Among 12 crystals that contain phosphorus, one is sought whose band gap lies within 0.050 eV of 0.806 eV. The band gap is obtained candidate by candidate from PBE calculations in Quantum ESPRESSO. For each candidate, the formation energy has already been calculated. The values are as follows.

\begin{tabular}{lrr}
\hline
candidate & structure & formation energy (eV/atom) \\
\hline
Al3Ga3As4P2 & Pmn2\_1 & -0.4419 \\
B4SbAsP2 & R3m & -0.0105 \\
CoNiPBr & P3m1 & 0.0278 \\
Al4SbAsP2 & Amm2 & -0.4293 \\
InBAsP & P3m1 & 0.1200 \\
YMg2PO6 & Cc & -2.5338 \\
Y4PS3 & Pm-3m & -1.9890 \\
Pb4P & I4/mmm & 0.0976 \\
Al3Ga3SbP5 & P3m1 & -0.4045 \\
Al5Ga2As6P & Cm & -0.4651 \\
Ga5AsP4 & Imm2 & -0.4086 \\
GaInP2 & Pmn2\_1 & -0.3036 \\
\hline
\end{tabular}

Earlier results for crystals that contain phosphorus show that those with a higher formation energy mostly have a smaller band gap. This guides the choice of candidate.

1. For InBAsP, the first candidate, the band gap comes out at 0.000 eV.
2. The value lies below the target, so Al5Ga2As6P, whose formation energy of -0.4651 eV/atom is lower, is calculated next, giving 1.351 eV.
3. A linear estimate from the last two results places the target near a formation energy of -0.2291 eV/atom. The closest remaining candidate is GaInP2, at -0.3036 eV/atom, which yields 0.786 eV.

That result is within the tolerance, and this crystal is therefore the one sought.